The mean nearest-neighbour distance of SrO (rock salt) depends on the share of Sr replaced by Ba, and the task is to find the setting at which it equals 2.669 Å within 0.010 Å. All calculations use LDA in Quantum ESPRESSO. Only the settings 0, 25, 50, 75 and 100 % are available for the runs.

Starting at 0 %, the calculation returns 2.533 Å.

The search began at one of the two extreme settings, and the value obtained there was too low. This leaves only the settings on a single side as options, and 25 % was run next. It gave 2.592 Å.

The last two runs define a straight line that crosses the target at about 58 %. Of the available settings, 50 % is closest, and it yields 2.641 Å.

Drawing a straight line through the last two runs places the target near 64 %. The closest setting that can be used is 75 %, and there the result is 2.689 Å.

The closest result is that of 75 %, with 2.689 Å. It belongs to one of the two neighbouring settings 50 % and 75 %, whose results enclose the target of 2.669 Å without either falling within the tolerance. A straight line between them reaches the target at about 65 %.